## Finding one of the crystals that contain phosphorus with the wanted maximum zone-centre phonon frequency without LO shift

We set out to find which of 14 crystals that contain phosphorus has a maximum zone-centre phonon frequency without LO shift of 264 cm⁻¹, within 10 cm⁻¹, calculating the maximum zone-centre phonon frequency without LO shift with PBEsol in Quantum ESPRESSO for one candidate at a time. Earlier calculations have already given the bulk modulus for every candidate, and these values are collected in the following table.

| candidate | structure | bulk modulus (GPa) |
|---|---|---|
| In5As2P3 | I-4m2 | 62 |
| GaInAsP | Pmm2 | 68 |
| AlPt5P | P4/mmm | 248 |
| Al2PN | Pmc2_1 | 128 |
| NaSrP | P4/nmm | 26 |
| ZrP | rock salt | 147 |
| BaCd2P2 | P-3m1 | 59 |
| Sr2AuP | Heusler | 51 |
| AlGa2Sb2P | I-4m2 | 61 |
| Al4SbAs2P | Pmm2 | 70 |
| InBP2 | R-3m | 82 |
| AlGa2PN2 | I-4m2 | 143 |
| NbP | I4_1md | 201 |
| Co2P | antifluorite | 251 |

Within crystals that contain phosphorus, earlier results show the bulk modulus and the maximum zone-centre phonon frequency without LO shift rising together for the most part, with a higher bulk modulus mostly meaning a higher maximum zone-centre phonon frequency without LO shift, and this informed the order of the search.

1. We began with AlPt5P and obtained a maximum zone-centre phonon frequency without LO shift of 362 cm⁻¹.
2. This is too high, so we turned next to a crystal with a lower bulk modulus, namely NbP, whose bulk modulus is 201 GPa. It gave 390 cm⁻¹.
3. The calculation for NbP did not follow the rule of thumb and led away from the target, so the bulk modulus cannot be the whole story. We pressed on with the remaining candidates. With the value above the target, we moved to Al2PN, whose bulk modulus of 128 GPa is lower, and found 664 cm⁻¹.
4. Contrary to the trend we had relied on, Al2PN moved the result away from the target, which tells us that more than the bulk modulus is at work. We went on with the search. Since the value lay above the target, the next candidate was NaSrP, which has a lower bulk modulus of 26 GPa, and its calculation returned 271 cm⁻¹.

That matches the target of 264 cm⁻¹, and the search was complete.